Target: uniaxial stress of GaAlP2 (P3m1) equal to -1.07 GPa, within 0.20 GPa. The strain along [11-20] under uniaxial stress needed is found from MS2 calculations in GPAW. Only the settings -1.5, -0.75, +0.75 and +1.5 % are available for calculation.

At -1.5 %, -2.18 GPa is obtained. The value so far is too low. Since more stretching needs more tensile stress, the next setting was taken on the side this indicates: +0.75 %, which gave 1.04 GPa. The last two runs, joined by a straight line, put the target near -0.72 %. At -0.75 %, the nearest available setting, -1.07 GPa is obtained. This falls within the tolerance, so no further settings were tried.

The runs are summarised in the following table, in order of execution.

| strain (%) | uniaxial stress (GPa) |
|---|---|
| -1.5 | -2.18 |
| 0.75 | 1.04 |
| -0.75 | -1.07 |